Which of 10 crystals of space group Cm has a maximum zone-centre phonon frequency without LO shift of 440.5 cm⁻¹, within 20.0 cm⁻¹, is examined here with MACE-MPA-0 in MACE 0.3.16, the maximum zone-centre phonon frequency without LO shift being calculated for one candidate at a time.

The volume per atom of each candidate, known from earlier calculations, is listed in the following table.

| candidate | volume per atom (Å³) |
|---|---|
| Al2GaIn2As5 | 25.8 |
| Y2HfSiO7 | 14.9 |
| MgZn2SnO4 | 13.7 |
| Mg2Cd6Se5S3 | 28.0 |
| Ni4SiGe3 | 13.3 |
| AlGa4BSb6 | 27.7 |
| Zr2Hf4C3N3 | 12.2 |
| Si10GePb | 22.1 |
| LaScTa2O8 | 13.9 |
| Sc4HfSi2GeO14 | 12.8 |

Among crystals of space group Cm, a larger volume per atom has been found in earlier results to go mostly with a lower maximum zone-centre phonon frequency without LO shift, and the selection was guided accordingly. The search is begun with Zr2Hf4C3N3, giving 614.2 cm⁻¹. This result is too high, so a crystal with a larger volume per atom is taken next: Y2HfSiO7, with a volume per atom of 14.9 Å³. It gives 902.7 cm⁻¹. For Y2HfSiO7, the result departs from the target rather than approaching it, which shows that the volume per atom does not fully determine the outcome. The search proceeds. To lower the result, a crystal with a larger volume per atom is selected: AlGa4BSb6 (27.7 Å³). Its calculation yields 435.8 cm⁻¹. The target of 440.5 cm⁻¹ is reached within the tolerance, and the search was completed after three runs with this crystal.